Finding a target volume per atom among crystals of space group I4/mcm

The goal is a crystal with a volume per atom of 9.626 Å³. A deviation of up to 0.700 Å³ is accepted. There are 12 crystals of space group I4/mcm to choose from. We calculate them one by one with PET-OMat-S in UPET.

The known mean atomic mass of the candidates is as follows.

| candidate | mean atomic mass (u) |
|---|---|
| CoMo2 | 84 |
| Y5Pd2Bi | 108 |
| Mn5SiB2 | 41 |
| Y5Ni2Bi | 96 |
| Ta2Co | 140 |
| Fe5GeB2 | 47 |
| Ni2B | 43 |
| Mo2B | 68 |
| CoGe2 | 68 |
| Zr2Al | 70 |
| RhPb2 | 172 |
| Y5Pt2Bi | 130 |

Earlier work on crystals of space group I4/mcm shows a trend. A higher mean atomic mass mostly comes with a larger volume per atom. The next candidate is chosen with this in mind.

The search begins with CoMo2, which gives a volume per atom of 13.986 Å³. The value exceeds the target. A lower mean atomic mass is called for. Fe5GeB2 has 47 u and gives 10.122 Å³. This is the crystal that was sought.